Biaxial strain in the (001) plane and the maximum atomic spin moment of MnCuAs (Pmm2)

Calculations with PBEsol in VASP show at which biaxial strain in the (001) plane the maximum atomic spin moment of MnCuAs (Pmm2) comes to 3.202 μB, within 0.008 μB. The calculations can be done at -0.5, 0, +0.5 and +1 % only.

A first run at 0 % gives 3.218 μB. The result exceeds the target. We need a second point to find the direction. At +1 % we get 3.287 μB. The direction was wrong. A run at -0.5 %, on the other side, gives 3.179 μB. Between the neighbouring settings -0.5 % and 0 %, the result passes the target of 3.202 μB. Neither result is within the tolerance. The closest value is 3.218 μB, from 0 %. A straight line between the two points meets the target at about -0.21 %.